### Finding the share of Sn replaced by C that gives Si3Sn (P3m1) the wanted lattice parameter a

Here we search for the share of Sn replaced by C at which the lattice parameter a of Si3Sn (P3m1) equals 3.89 Å to within 0.03 Å, using PBE in GPAW. The settings we can compute are limited to 0, 25, 75 and 100 %.

Our first run is at 0 % and gives 4.05 Å.

A first run at the outermost setting gave a value that was too high. The only way to go from there is toward the other end, so we tried 75 % next and got 3.63 Å.

A straight line through the last two runs reaches the target at about 29 %. The nearest available setting is 25 %, which gives 3.91 Å.

With that, the result is within the tolerance and the search is done.